Target: a volume per atom of 10.979 Å³ ± 0.010 Å³ for Ta4WN5 (P-6m2). Setting varied: strain along [0001] under uniaxial stress. Method: PET-OMat-S in UPET 0.3.1. Runs are available only at -2, -1, 0, +1 and +2 %.

Run 1 at 0 %: 10.858 Å³. Because stretching a crystal usually gives it more volume, a value that is too low calls for a move toward +1 %. That run gives 10.919 Å³. A straight line through the last two runs reaches the target at about +2.0 %. The nearest available setting, +2 %, gives 10.976 Å³. The result matches the target of 10.979 Å³ within the tolerance, so the search stops after three runs.